**Identification of a crystal with a specified work function among films with (001) faces that contain selenium**

This section describes a search among 10 films with (001) faces that contain selenium for a work function of 5.5 eV, with a tolerance of 0.1 eV. Calculations are performed with PBE in Quantum ESPRESSO, one candidate at a time. Earlier calculations provide the mean nearest-neighbour distance for each candidate. These values are collected below.

| candidate | crystal structure | film | mean nearest-neighbour distance (Å) |
|---|---|---|---|
| Cr3Se4(001) | C2/m | 17.2 Å | 2.493 |
| Ti3Se2O4(001) | – | 9 Å, Se at the surface | 1.973 |
| Co3Se4(001) | C2/m | 16.1 Å | 2.333 |
| Ge3Se2O4(001) | – | 9 Å, Se at the surface | 1.973 |
| LaLu2Se3(001) | – | 9 Å, Lu at the surface | 2.866 |
| PdSe2(001) | Pa-3 | 9.4 Å | 2.473 |
| TeSe(001) | P4/mmm | 9.4 Å | 2.821 |
| RhSe2(001) | Pa-3 | 12.2 Å | 2.485 |
| LaSe(001) | – | 9 Å, La at the surface | 2.967 |
| TeSe2(001) | – | 10 Å, Se at the surface | 2.788 |

Among films with (001) faces that contain selenium, earlier results show that the work function is mostly smaller where the mean nearest-neighbour distance is larger. The candidates are chosen with this in mind. The calculation of Co3Se4(001) is carried out first and gives 5.0 eV. The last result falls short of the target. A candidate with a smaller mean nearest-neighbour distance is therefore calculated: Ti3Se2O4(001) (1.973 Å), which yields 5.4 eV. This is within the tolerance around the target of 5.5 eV, so this crystal is the one sought. The search is ended after two runs.